To find which of 12 crystals of space group P-62m that contain ruthenium has a lattice parameter a of 4.7713 Å, within 0.0800 Å, we run r2SCAN calculations in the unnamed plane-wave code on one candidate at a time.

We already have the mean atomic mass for all of them, as listed below.

| candidate | mean atomic mass (u) |
|---|---|
| HfRuSi | 102.5 |
| AlRu5 | 88.7 |
| PtRu2 | 132.4 |
| TiRuGe | 73.9 |
| Sc3Al3Ga2Ru | 50.7 |
| ZrRuSi | 73.5 |
| ZrRuAs | 89.1 |
| NiRu2 | 86.9 |
| ScRuGe | 72.9 |
| Zr3VRu3Si2 | 76.0 |
| CoRu2 | 87.0 |
| ZrVRu | 81.1 |

We can use a trend from earlier results: in crystals of space group P-62m that contain ruthenium, a higher mean atomic mass usually comes with a smaller lattice parameter a.

Candidate one is HfRuSi, and its lattice parameter a is 6.6277 Å. The result is above the target, so we move to a higher mean atomic mass. The crystal PtRu2, at 132.4 u, gives 4.7348 Å. This crystal meets the target within the tolerance, and the search ends after two runs.